This memo reports a search among 12 crystals that contain oxygen for one with a density of 6.16 g/cm³, to within 0.20 g/cm³. Candidates are calculated one after another with SCAN using VASP 6.6.1. For guidance, the table gives the already known mean atomic mass of every candidate.

```
candidate  structure  mean atomic mass (u)
SrRuO3        I4/mcm                    47
MgHfO3          P4mm                    50
NaInO2      P6_3/mmc                    42
RbBiO2          R-3m                    82
InHgO2      P6_3/mmc                    87
Ba3In2O6      I4/mmm                    67
LuGaO3           R3m                    59
ZrGe2SnO8       Cmmm                    40
BaHfAs2O8      P-3m1                    49
KNa3Te2O6        P-3                    38
WMoPb2O8         I-4                    69
Al2O3           R-3c                    20
```

Among crystals that contain oxygen, a higher mean atomic mass has mostly gone with a higher density in earlier results, and the search uses this as a guide. Run 1: BaHfAs2O8, with 5.11 g/cm³. The value is below target. A higher mean atomic mass should help, so LuGaO3 (mean atomic mass 59 u) was run next and gives 7.73 g/cm³. From the last two results, a linear estimate calls for a mean atomic mass of roughly 53 u. Next is MgHfO3, with 50 u, returning 6.21 g/cm³. That matches the target of 6.16 g/cm³, and the search ends after three runs.